**Screening of crystals of space group P3m1 that contain sulfur for a target longitudinal speed of sound**

Which of 10 crystals of space group P3m1 that contain sulfur has a longitudinal speed of sound of 6.15 km/s, within 0.10 km/s, is determined by calculating the longitudinal speed of sound for one candidate at a time with PET-MAD-S 1.6 in UPET.

Earlier calculations give the mean nearest-neighbour distance of every candidate, as listed in the following table.

```
candidate	mean nearest-neighbour distance (Å)
Zn2BeS3	2.2145
MgCu3Se2S2	2.3074
MgZnCd2S4	2.4320
Mg2Hg4Se3S3	2.5611
Cd4TeSe2S	2.6391
Mg2Cd4Se3S3	2.5444
ZnBeS2	2.1648
Zn2TeS	2.4186
Mg2Zn4Se3S3	2.4076
Cd8Te4Se3S	2.6735
```

For crystals of space group P3m1 that contain sulfur, earlier results indicate that the longitudinal speed of sound is mostly lower where the mean nearest-neighbour distance is larger. Candidates are chosen accordingly.

The search starts with Cd8Te4Se3S, which gives 3.28 km/s.

With the result too low, ZnBeS2 is calculated next, as its mean nearest-neighbour distance of 2.1648 Å is smaller. The value obtained is 6.52 km/s.

A linear estimate from the last two results places the target at a mean nearest-neighbour distance near 2.2229 Å. The closest remaining candidate is Zn2BeS3, at 2.2145 Å, which yields 6.09 km/s.

With 6.09 km/s, Zn2BeS3 meets the target of 6.15 km/s after three runs.